For InS (single layer) we ask which strain along the line at right angles to a shortest lattice vector under uniaxial stress gives a minimum direct gap of 1.651 eV within 0.010 eV. The answer comes from a series of PBE calculations carried out in Quantum ESPRESSO. Our choice is restricted to -1.6, -0.8, 0, +0.8 and +1.6 %, because these are the only settings at which a run can be done.

At -1.6 %, the starting point, the result is 1.842 eV. The first run used a setting at one end of the range, and its value came out too high. That leaves only settings on one side, so the next run uses -0.8 %, which gives 1.798 eV. The linear estimate from the two latest results is about +1.87 %. The closest setting to that is +1.6 %, which gives 1.649 eV. At +1.6 % we get 1.649 eV, which meets the target of 1.651 eV. The search took three runs.

All the runs above appear in the table below, in the order in which they were performed.

| strain (%) | minimum direct gap (eV) |
|---|---|
| -1.6 | 1.842 |
| -0.8 | 1.798 |
| 1.6 | 1.649 |